For MgTe (wurtzite), the shear strain between [11-20] and [1-100] is sought that gives a minimum direct gap of 3.10 eV to within 0.01 eV. Each setting is evaluated with r2SCAN in the unnamed code. Runs can be carried out at 0, +1.5, +3 and +4.5 %, and at no other settings.

Starting at +1.5 %, the calculation returns 3.13 eV.

Because the value exceeds the target and one run gives no direction, the next calculation is made at +3 %, with the result 3.10 eV. Since the target of 3.10 eV is met within the tolerance, the search stops here.